For 13 crystals that contain gold, a transverse speed of sound of 1.27 km/s is sought, within 0.03 km/s. One candidate at a time is calculated, using SevenNet-0 in SevenNet. For each candidate, volume per atom has already been calculated. The results are given in the table.

<table>
<tr><th>candidate</th><th>structure</th><th>volume per atom (Å³)</th></tr>
<tr><td>In6Co2CuAu3</td><td>P2/m</td><td>20.75</td></tr>
<tr><td>ScAuO2</td><td>R-3m</td><td>14.26</td></tr>
<tr><td>AlAu2PbO4</td><td>P-6m2</td><td>14.21</td></tr>
<tr><td>TiAu3Pt5</td><td>Imm2</td><td>16.27</td></tr>
<tr><td>Au2PdPt</td><td>P2/m</td><td>16.80</td></tr>
<tr><td>Cu5Au5Sn2</td><td>P2</td><td>16.42</td></tr>
<tr><td>Au2HgSiTe3S</td><td>Cm</td><td>29.19</td></tr>
<tr><td>Cu2AuSn3</td><td>P6_3/mmc</td><td>20.65</td></tr>
<tr><td>BaIn2AuGe</td><td>I4mm</td><td>27.04</td></tr>
<tr><td>Ni3Ag3Au2Sn4</td><td>P2/m</td><td>18.01</td></tr>
<tr><td>Cs2AgAuO2</td><td>C2/m</td><td>31.85</td></tr>
<tr><td>Gd2AuSb4</td><td>P-4m2</td><td>27.16</td></tr>
<tr><td>In2NiAuPd2</td><td>P3m1</td><td>16.75</td></tr>
</table>

It has been found for crystals that contain gold that, where the volume per atom is larger, the transverse speed of sound is mostly lower. This guides the search. The first candidate is In2NiAuPd2. Its transverse speed of sound comes out as 1.00 km/s. The value is too low. The next candidate, AlAu2PbO4, has a smaller volume per atom (14.21 Å³). For it, 1.67 km/s is obtained. A straight line through the last two results puts the target at a volume per atom of about 15.73 Å³. Of the crystals left, TiAu3Pt5 comes nearest, with 16.27 Å³. It gives 1.29 km/s. This crystal meets the requirement. The search is finished after three runs.